# Looking through crystals that contain indium for the required elastic constant C44

The task is to find, among 16 crystals that contain indium, a crystal whose elastic constant C44 is 42.8 GPa to within 3.0 GPa. Each candidate is calculated separately using UPET 0.3.1 with PET-OMAD-S. For each candidate, the mean nearest-neighbour distance from earlier calculations is listed below.

```
candidate              mean nearest-neighbour distance (Å)
GaIn2AsP2 (I-4m2)                                   2.4832
In3As2P (P3m1)                                      2.5898
Ga2InSbAs2 (I-4m2)                                  2.5396
YInAu2 (Heusler)                                    2.9797
InCu3 (Cu3Au type)                                  2.6819
InBPN (R3m)                                         1.8080
AlInSe3 (P6_3/mmc)                                  2.5528
InBN2 (P-6m2)                                       1.9538
Al3In2As5 (R3m)                                     2.4894
AlGa3InP5 (R3m)                                     2.3723
LuAl2InAs4 (P4/mmm)                                 2.7238
Y2ScInN4 (R3m)                                      2.3352
Sc2GaInN4 (R-3m)                                    2.2121
GaInSe3 (P6_3/mmc)                                  2.5865
InAuBi (half-Heusler)                               2.9350
Sc4InN5 (R-3m)                                      2.2421
```

To choose the next candidate, I relied on earlier results for crystals that contain indium: in these, a larger mean nearest-neighbour distance mostly comes with a lower elastic constant C44. I started with GaInSe3. Its elastic constant C44 comes out as 27.8 GPa. The value is too low. So the next pick is GaIn2AsP2, whose mean nearest-neighbour distance is smaller, at 2.4832 Å. It gives 40.1 GPa. With this result, I have found the crystal I was looking for, after two runs.